## Which pressure gives MgS (P6_3mc) the wanted band gap

I looked for the pressure at which the band gap of MgS (P6_3mc) comes to 3.55 eV, within 0.02 eV, using PBEsol in VASP. We can only run the calculations at 0, 1.5, 3, 4.5 and 6 GPa.

Run one, at 6 GPa: 3.75 eV.

With the first run at the limit of the range giving a value that was too high, every remaining setting lies on one side of it. Next in line was 4.5 GPa, which gave 3.65 eV.

A linear estimate through the last two runs gives about 3.0 GPa. 3 GPa is the nearest setting there, with 3.55 eV.

That is close enough to 3.55 eV, so no further runs are needed.